The task is to find, among 9 crystals with the cubic perovskite structure, one whose Young's modulus is 53.38 GPa to within 8.00 GPa. Each candidate is calculated separately with PET-MAD-S 1.6 in UPET. Earlier calculations give the volume per atom of each candidate, as listed in the table below.

```json
[
  {"candidate": "GeSnO3", "volume per atom (Å³)": 12.94},
  {"candidate": "PbTiO3", "volume per atom (Å³)": 12.18},
  {"candidate": "SnPbO3", "volume per atom (Å³)": 13.58},
  {"candidate": "TlHgCl3", "volume per atom (Å³)": 28.96},
  {"candidate": "CsScCl3", "volume per atom (Å³)": 27.02},
  {"candidate": "CsSnF3", "volume per atom (Å³)": 21.13},
  {"candidate": "KMgF3", "volume per atom (Å³)": 12.56},
  {"candidate": "CaSnO3", "volume per atom (Å³)": 12.98},
  {"candidate": "KPtF3", "volume per atom (Å³)": 16.10}
]
```

Among crystals with the cubic perovskite structure, a larger volume per atom mostly goes with a lower Young's modulus, according to earlier results. We use this to choose the next candidate. First, CaSnO3 is calculated. The result is 240.86 GPa. To bring the value down, we pick a crystal whose volume per atom is larger: CsScCl3, at 27.02 Å³. The result is 53.93 GPa. Its value matches the target of 53.38 GPa within the tolerance, and the search stops after two runs.